Target: a band gap of 0.402 eV, within 0.060 eV. Candidates: 11 crystals of space group Cm that contain arsenic. Each is calculated with PW91 in VASP 6.6.1, one at a time. The geometries used here come from a prior PBE relaxation.

Known values of the mean atomic mass for all candidates:

```
candidate,mean atomic mass (u)
AlIn5As3P3,76.56
AlGaSbAs,73.35
Al2AsP,39.96
Y2TaAsO8,46.81
In2AsP,83.88
TaNb3As2P2,83.93
Al2Ga2Sb3As,79.20
Ga3AlAs4,66.98
GaAlAs2,61.64
AlInAsP,61.92
Al2Ga2SbAs3,67.49
```

The choice is guided by earlier results for crystals of space group Cm that contain arsenic. In these, the band gap is mostly smaller where the mean atomic mass is higher.

The first candidate is AlIn5As3P3. Its band gap comes out at 0.265 eV. The result falls short of the target. We move to AlGaSbAs, with a lower mean atomic mass of 73.35 u, and get 0.385 eV. This is the crystal sought. The search ends after two runs.